Which of 14 crystals that contain germanium has a volume per atom of 33.255 Å³, within 0.800 Å³? We calculate the volume per atom with revPBE in GPAW, one candidate after another. The mean atomic mass of each candidate is already known and appears in the following table.

```
candidate         mean atomic mass (u)
Ge6SnPb5 (P-4m2)                 132.5
ZrGeO4 (P-4m2)                    38.0
Si5Ge3 (P-43m)                    44.8
GeO2 (P6_222)                     34.9
Si3Ge (Imm2)                      39.2
HfGeO4 (P-4m2)                    52.5
YGe2Pb2 (P-3m1)                  129.7
GeO2 (Fd-3m)                      34.9
Ge2Se3S (C2)                      69.0
Si2GeC (R3m)                      35.2
Si3Ge (P2/m)                      39.2
Ge3Sn4 (C2/m)                     99.0
WSiGe (I4mm)                      94.9
TiGeO4 (P-4m2)                    30.7
```

The choice follows a trend from earlier results for crystals that contain germanium: where the mean atomic mass is higher, the volume per atom is mostly larger as well. For the first candidate, TiGeO4, the calculation yields 10.691 Å³. Since the result is too low, the next candidate has a higher mean atomic mass. We choose Ge6SnPb5 (132.5 u) and obtain 33.515 Å³. This crystal is the one the search looks for, so it ends here.